The question here is at which strain along [11-20] under uniaxial stress the band gap of ScAl2InO6 (P-3m1) reaches 2.97 eV, within 0.01 eV. Calculations with PBEsol in VASP answer it. Since the calculations can only be done at -2, -1, 0, +1 and +2 %, the question really comes down to which of these settings gets closest.

A first run at 0 % gives 2.90 eV. That is too low, and one run alone does not tell which way to go, so the second run is at +1 %. It gives 2.86 eV. A straight line through the last two runs reaches the target at about -1.8 %. The nearest setting available is -2 %, which gives 2.97 eV. This is close enough to the target of 2.97 eV, and the search ends after three runs.